Which of 12 crystals of space group R-3m that contain iridium had a mean nearest-neighbour distance of 2.640 Å, within 0.010 Å? We calculated one candidate after another with PBE in SIESTA 5.4.2.

For guidance, the mean atomic mass was already available for every candidate, as listed.

\begin{tabular}{lr}
\hline
candidate & mean atomic mass (u) \\
\hline
CoIr & 125.58 \\
PdIr & 149.32 \\
Cu5Ir & 84.99 \\
NiIr & 125.46 \\
IrMo & 144.09 \\
FeIr & 124.03 \\
CoIrSi4 & 60.58 \\
IrRu & 146.64 \\
AlIr & 109.60 \\
IrRuSi4 & 67.61 \\
NiIr3Si8 & 71.67 \\
Ni3IrSi8 & 49.41 \\
\hline
\end{tabular}

We relied on a trend seen earlier for crystals of space group R-3m that contain iridium, where those with a higher mean atomic mass mostly also had a larger mean nearest-neighbour distance. First, IrMo was calculated and gave 2.761 Å. Too high: the next choice was AlIr, whose mean atomic mass was lower at 109.60 u. The result was 2.627 Å. From a straight line through the two latest results, the target lay near a mean atomic mass of 112.95 u. We took FeIr, at 124.03 u, and obtained 2.635 Å. After three runs, FeIr gave 2.635 Å and met the target.